This memo sets out a search for the pressure giving Al2AsP (R3m) a lattice parameter c of 18.95 Å within 0.03 Å, using LDA calculations in SIESTA 5.4.2. The settings that can be calculated are 0, 2, 4 and 8 GPa. Values in between cannot be run.

A first calculation at 2 GPa yields 19.09 Å.
The result stands too high, and pressure usually shortens the lattice parameters. On that basis 4 GPa is chosen next and gives 18.95 Å.
The value falls within tolerance, which concludes the search after two runs.